**Searching among crystals of three elements for a given maximum zone-centre phonon frequency without LO shift**

One of 10 crystals of three elements is wanted whose maximum zone-centre phonon frequency without LO shift is 851.98 cm⁻¹ within 30.00 cm⁻¹. The maximum zone-centre phonon frequency without LO shift comes from SevenNet-0 runs in SevenNet 0.13.0, one crystal per run.

Table: mean nearest-neighbour distance of each candidate, from earlier calculations.

| candidate | mean nearest-neighbour distance (Å) |
|---|---|
| TiTaO4 (Cmc2_1) | 1.931 |
| Fe2NiPt (I4/mmm) | 2.579 |
| Li7TiO6 (R3) | 1.937 |
| Cd8Ni3Ir3 (C2/m) | 2.666 |
| GaSbN2 (R-3m) | 2.254 |
| Ga3SbS4 (I4/mmm) | 2.758 |
| Zn3Cu2O5 (R3m) | 1.982 |
| CaPbS2 (R-3m) | 2.908 |
| ZrHf2O6 (Immm) | 2.198 |
| ScBP2 (Amm2) | 2.096 |

In earlier results for crystals of three elements, mean nearest-neighbour distances and maximum zone-centre phonon frequencies without LO shift mostly move in opposite directions: a larger mean nearest-neighbour distance, a lower maximum zone-centre phonon frequency without LO shift. The selection follows this trend.

CaPbS2 comes first and gives 254.53 cm⁻¹.

The value falls short of the target, so the next candidate has a smaller mean nearest-neighbour distance. ScBP2, at 2.096 Å, gives 831.79 cm⁻¹.

This is the crystal that was looked for. Total: two runs.